I searched for the biaxial strain in the (111) plane at which the minimum optical phonon frequency of Li4TiNb3 (Im-3m) is 57 cm⁻¹, give or take 1 cm⁻¹, using PBEsol in the unnamed plane-wave code. Runs are possible at -3, -2, -1 and 0 % and at no setting in between.

Starting at 0 %, the calculation gave 60 cm⁻¹. After the first result came back too high at an end of the range, the search could only go one way. -2 % was next in line and returned 53 cm⁻¹.

Going by a straight line through the last two points, about -0.9 % should hit the target. The nearest setting, -1 %, gave 57 cm⁻¹. Since that falls inside the tolerance, no further runs were needed. In total it took three runs.